Setting the maximum zone-centre phonon frequency without LO shift of AlN (wurtzite) by adjusting the biaxial strain in the (11-20) plane

We want the biaxial strain in the (11-20) plane at which AlN (wurtzite) has a maximum zone-centre phonon frequency without LO shift of 690.84 cm⁻¹, give or take 2.00 cm⁻¹, and find it with PBEsol in VASP. The runs are restricted to 0, +0.8, +1.6 and +2.4 %. No other settings can be used.

A first calculation at 0 % yields 715.28 cm⁻¹. With the first run at the end of the available range and its result too high, the search can only move one way. Next is +0.8 %, which gives 705.46 cm⁻¹.

That was a move in the right direction, though not far enough, so we go on to +1.6 %, which gives 695.39 cm⁻¹. The result moved towards the target without reaching it, so +2.4 %, further along, is next. It yields 685.27 cm⁻¹. None of the available settings is within the tolerance. The target, 690.84 cm⁻¹, falls between the results for +1.6 % and +2.4 %, and these two are neighbours. Of the two, +1.6 % is closer, with 695.39 cm⁻¹. Drawing a straight line between the two results gives about +1.96 % for the target.